Using LDA in VASP 6.6.1, the pressure was adjusted from run to run to bring the lattice parameter a of Sn2AsI (R-3m) to 4.2045 Å, within 0.0080 Å. The available settings are limited to 0, 1.5, 3 and 6 GPa.

Starting at 0 GPa, the value obtained is 4.2438 Å. The value so far is too high. Since pressure usually shortens the lattice parameters, the next run used 3 GPa, which gave 4.1594 Å. On a straight-line estimate the target falls at about 1.4 GPa, so the next run is at the nearest setting, 1.5 GPa. It gives 4.1998 Å. That lies close enough to 4.2045 Å, and the search stops after three runs.